We want a crystal among 10 crystals with the rock-salt structure whose minimum direct gap is 5.8 eV to within 0.1 eV. Each candidate is calculated separately with HSE06 in VASP. The calculations start from structures that had already been relaxed with PBE.

The table lists the known mean atomic mass of every candidate.

```
candidate  mean atomic mass (u)
YN                           51
SrO                          52
NaH                          12
MgO                          20
CdS                          72
NaBr                         51
MgS                          28
BaO                          77
CsBr                        106
CaO                          28
```

Earlier results for crystals with the rock-salt structure show that those with a higher mean atomic mass mostly have a smaller minimum direct gap. This guides the choice. The search starts with CsBr, which yields 5.4 eV. The result lies below the target. A crystal with a lower mean atomic mass comes next, CdS (72 u), and gives 2.6 eV. CdS goes against the rule of thumb, since its result lies further from the target. The mean atomic mass alone does not decide the outcome. To raise the value, the next choice has a lower mean atomic mass: NaH, with 12 u, giving 5.8 eV. That matches the target of 5.8 eV, and the search among the crystals stops here.